Finding a target formation energy among crystals that contain lanthanum

The goal is a crystal with a formation energy of -0.449 eV/atom. A deviation of up to 0.100 eV/atom is accepted. There are 10 crystals that contain lanthanum to choose from. We calculate them one by one with PW91 in VASP 6.6.1. The following table lists the mean nearest-neighbour distance of the candidates. All values come from earlier calculations.

| candidate | structure | mean nearest-neighbour distance (Å) |
|---|---|---|
| LaTaO4 | P-4m2 | 2.17 |
| LaLuYScO6 | R3 | 2.18 |
| LaCo2Si | R-3m | 2.48 |
| LaPd2Si | R-3m | 2.70 |
| LaPt2Si | R-3m | 2.69 |
| LaAlGe | P4/nmm | 2.88 |
| LaNi2Si | R-3m | 2.53 |
| Ba2LaRuO6 | R-3 | 2.18 |
| LaYAl2O6 | P4/mmm | 2.03 |
| LaRu2P2 | I4/mmm | 2.52 |

Among crystals that contain lanthanum, earlier results link a larger mean nearest-neighbour distance to a higher formation energy in most cases. This guides the search.

1. For LaLuYScO6, the first candidate, the formation energy is -3.548 eV/atom.
2. The result is too low. We turn to a larger mean nearest-neighbour distance and choose LaAlGe (2.88 Å). It yields -0.509 eV/atom.

This is the crystal that was looked for. The search took two runs.